Selection of films that contain scandium by ionisation energy

The search seeks, among 14 films that contain scandium, one with an ionisation energy of 5.852 eV to within 0.200 eV, calculating each candidate in turn with HSE06 in VASP. The calculations use structures relaxed earlier with PBE.

The band gap of each candidate, known from earlier calculations, is listed below.

```
candidate           crystal structure                    film  band gap (eV)
ScTlS2(11-20)                P6_3/mmc                   9.5 Å           2.25
La2Y3Sc5N10(100)                    –  8 Å, La at the surface           0.43
Sc4AlInN6(010)                   Cmmm                  20.2 Å           1.51
ScAgS2(11-20)                     R3m                   3.8 Å           3.09
ScAlO3(001)                      Pnma                   9.9 Å           5.14
LiScS2(11-20)                    R-3m                   7.4 Å           3.09
Lu2YSc3In3N9(010)                   –  7 Å, Lu at the surface           2.26
ScGaN2(11-20)                    P3m1                   5.1 Å           2.53
ScAlGaN3(010)                    Imm2                   8.8 Å           3.19
Sc4Al3Ga2N9(10-10)                  –  8 Å, Ga at the surface           0.91
YSc2N3(010)                      Immm                   9.4 Å           1.18
ScAlN2(11-20)                    P3m1                  10.0 Å           3.16
La2YSc2InN6(010)                    –  7 Å, La at the surface           1.08
ScCuS2(11-20)                    P3m1                   7.5 Å           2.56
```

Candidates are selected according to a trend among films that contain scandium: earlier results show that a larger band gap mostly goes with a higher ionisation energy.

1. The first candidate, ScAgS2(11-20), gives an ionisation energy of 6.489 eV.
2. Too high, so the search turns to a smaller band gap, choosing ScCuS2(11-20) (2.56 eV), which gives 5.769 eV.

This crystal meets the criterion, and the search concludes after two runs.